## Tuning the density of Al3Sb2As (Imm2) by biaxial strain in the (001) plane

This search looks for the biaxial strain in the (001) plane at which Al3Sb2As (Imm2) has a density of 4.137 g/cm³, within 0.006 g/cm³. Each run uses LDA in CP2K 2026.2. Runs are available only at 0, +0.8, +1.6 and +2.4 %.

Run one is at 0 % and gives 4.214 g/cm³. So far the result is too high. Because stretching a crystal usually lowers its density, the search moved to +0.8 %. That run gave 4.182 g/cm³. From a straight line through the last two runs, the target lies at about +1.93 %. At +1.6 %, the nearest setting, the result is 4.150 g/cm³. The last step went the right way but not far enough. The next run is at +2.4 %. It gives 4.119 g/cm³. The search ends without a match. The target of 4.137 g/cm³ falls between the results for +1.6 % and +2.4 %. These are adjacent settings. Neither is within the tolerance. +1.6 % comes closest, at 4.150 g/cm³. Interpolating linearly gives about +1.94 %.